For Ga5InAs3P3 (Cm), the biaxial strain in the (001) plane is varied until the volume per atom reaches 22.559 Å³, within 0.030 Å³. Each value comes from PET-OMat-S in UPET 0.3.1. Runs are only possible at the settings -2.25, -1.5, -0.75 and 0 %.

A first run at -1.5 % yields 22.768 Å³. So far the result is too high. It is known that stretching a crystal usually gives it more volume, so -2.25 % is the next setting to try. It gives 22.540 Å³. This meets the target of 22.559 Å³ within tolerance, and the search ends after two runs in total.